Picking out one of the crystals that contain arsenic with a given band gap

Here there are 10 crystals that contain arsenic, and the goal is the one whose band gap comes to 1.58 eV, within 0.20 eV. Each candidate is calculated separately with PBE0@PBE, using GPAW. The crystal structures were relaxed beforehand with PBE, and these calculations start from those structures. We already know the mean atomic mass of all the candidates:

```
candidate            mean atomic mass (u)
Li2Pd4BiAsO8 (P4mm)                  53.2
CaMg2As2 (P-3m1)                     47.7
AlAsO3 (R3m)                         30.0
K4ZnAsP (R3m)                        46.8
Ga3As2P (Cm)                         65.0
B3SbAs2 (Imm2)                       50.7
GaInAsP (R3m)                        72.6
Sb2AsPO8 (C2)                        39.8
Al3SbAsP (P3m1)                      51.4
Al4AsP3 (P-43m)                      34.5
```

Earlier results for crystals that contain arsenic show that a higher mean atomic mass mostly goes with a smaller band gap, and we use that to pick the next candidate.

The first calculation is for Li2Pd4BiAsO8, and the result is 2.47 eV. The result is too high, so a crystal with a higher mean atomic mass comes next: Ga3As2P, with a mean atomic mass of 65.0 u. It gives 2.05 eV. We're above the target, so we pick GaInAsP, whose mean atomic mass of 72.6 u is higher. That gives 1.36 eV. We were aiming for 1.58 eV, and combining everything computed so far with the rule we searched by, the wanted crystal should have a mean atomic mass between 65.0 u and 72.6 u. The trouble is that no untried candidate lies in that range. Across three runs, the closest value was 1.36 eV, for GaInAsP.